## Searching crystals that contain silicon for a given effective electron mass

Question: which of 12 crystals that contain silicon has an effective electron mass of 0.26 mₑ, within 0.02 mₑ? The effective electron mass is calculated with GLLB-SC in GPAW 26.7.0, one candidate at a time. The atomic positions and cells were relaxed with r2SCAN before this step.

We start from known values. Earlier calculations give the following band gap for the candidates:

| candidate | structure | band gap (eV) |
|---|---|---|
| SiO2 | P6_422 | 9.826 |
| Cd2SiGeAs4 | I-4 | 0.558 |
| Si2GeO6 | C222 | 8.175 |
| TiSi3O8 | C2/m | 3.890 |
| Si7SnC8 | P3m1 | 1.815 |
| Si2GeO6 | C2/c | 6.476 |
| Si2Ge3Sn | Imm2 | 0.535 |
| HfSi2GeO8 | P3m1 | 7.387 |
| Si3GeO8 | Pmmm | 6.603 |
| Si4GeSn | C222_1 | 0.791 |
| Na2Si2O5 | Ccc2 | 8.761 |
| Hf3Si3N8 | P-6 | 4.376 |

The choice rests on earlier results for crystals that contain silicon. In these, the band gap and the effective electron mass mostly rise together.

Si2GeO6 (C2/c) is calculated first. It gives 0.56 mₑ. The result is above the target. So the next pick is Hf3Si3N8, with a smaller band gap of 4.376 eV. It gives 0.45 mₑ. Linear estimate from the last two results: a band gap of about 0.749 eV. The nearest remaining candidate is Si4GeSn (0.791 eV). Result: 0.28 mₑ. The tolerance is met, so this is the crystal we wanted.